The task is to find, among 9 crystals of four elements, a crystal with a density of states near the Fermi level of 0.232 states/eV per atom to within 0.010 states/eV per atom. Each candidate is calculated in turn with rMS-RPBEl in VASP.

Values of the mean nearest-neighbour distance from earlier calculations are available for all candidates and appear in the table that follows.

| candidate | structure | mean nearest-neighbour distance (Å) |
|---|---|---|
| SrCuAgGe2 | I-4m2 | 2.729 |
| SrCuAuGe2 | I-4m2 | 2.723 |
| Zr3Al3NiCu2 | P-62m | 2.578 |
| Ba2TiTaO6 | Fm-3m | 2.203 |
| TiVIrMo | F-43m | 2.657 |
| Ba2ZrTaO6 | Fm-3m | 2.230 |
| Ba2HfTaO6 | Fm-3m | 2.229 |
| Zr3Al3Cu2Rh | P-62m | 2.613 |
| TaRuPb2O6 | P4/mmm | 2.137 |

Previous results for crystals of four elements suggest that their density of states near the Fermi level mostly rises with the mean nearest-neighbour distance, being higher where the mean nearest-neighbour distance is larger. This relation guided which candidates were tried.

We begin with SrCuAuGe2, which gives 0.314 states/eV per atom. With the result too high, the search moves to Zr3Al3Cu2Rh, whose mean nearest-neighbour distance of 2.613 Å is smaller, and obtains 0.771 states/eV per atom. With Zr3Al3Cu2Rh, the result moves away from the target despite the rule of thumb, so the mean nearest-neighbour distance is not the only factor. The search goes on. Since the result lies above the target, we turn to a crystal with a smaller mean nearest-neighbour distance, namely Ba2TiTaO6 (2.203 Å), which yields 0.234 states/eV per atom. Since this result lies within the tolerance, the crystal is the one sought, and no further candidates were needed.